For Ba2CaWO6 (Fm-3m), the biaxial strain in the (001) plane is varied until the mean nearest-neighbour distance reaches 2.1599 Å within 0.0010 Å, with each run calculated by PBEsol in SIESTA. At settings other than -1.6, -0.8, 0, +0.8 and +1.6 %, no runs could be done.

The first run, at 0 %, gives 2.1700 Å. Up to this point the value was too high. It is known that stretching a crystal usually moves its atoms apart, so the search moved to -0.8 % and obtained 2.1597 Å. This meets the target within the tolerance, which ended the search.